We want to find, among 12 films that contain indium, one with an ionisation energy of 5.485 eV, give or take 0.040 eV. I calculate the ionisation energy with HSE06@PBE in GPAW 26.7.0 for one candidate after the other. Before these calculations, the structures had been relaxed with PBE. We already have the band gap of each candidate from earlier calculations. I have listed them here:

| candidate | crystal structure | film | band gap (eV) |
|---|---|---|---|
| InAlN2(11-20) | R3m | 5.0 Å | 1.434 |
| GaInN2(010) | Pmc2_1 | 17.7 Å | 1.276 |
| Al5In2N7(0001) | – | 15 Å, In at the surface | 1.050 |
| AlGaInAs3(11-20) | P3m1 | 4.2 Å | 2.351 |
| AlInP2(11-20) | R3m | 4.1 Å | 2.805 |
| AlInAs2(11-20) | R3m | 4.2 Å | 2.409 |
| Al2Ga2InAs5(010) | Cm | 8.2 Å | 1.783 |
| In2CdSe4(101) | I-42m | 5.3 Å | 2.149 |
| AlGaIn2As4(010) | Cm | 10.5 Å | 1.407 |
| Al2GaInP4(010) | Cm | 6.0 Å | 1.258 |
| GaIn5P6(10-10) | P31m | 18.7 Å | 1.601 |
| In2O3(0001) | R-3c | 12.3 Å | 2.591 |

Earlier results for films that contain indium show that those with a larger band gap mostly have a higher ionisation energy, so I used that to guide the choice.

I started with AlInAs2(11-20), which gave 5.770 eV. Too high, so the search moved to a smaller band gap. The next candidate, In2CdSe4(101) with 2.149 eV, gave 6.482 eV. The result for In2CdSe4(101) did not follow the rule of thumb and moved away from the target. The band gap is clearly not the only thing that matters, so I kept going. Since the result is above the target, I moved to a smaller band gap and took GaIn5P6(10-10) (1.601 eV), which gave 5.513 eV. Since that is close enough to 5.485 eV, this crystal is the one the search was meant to find, and the search ends after three runs.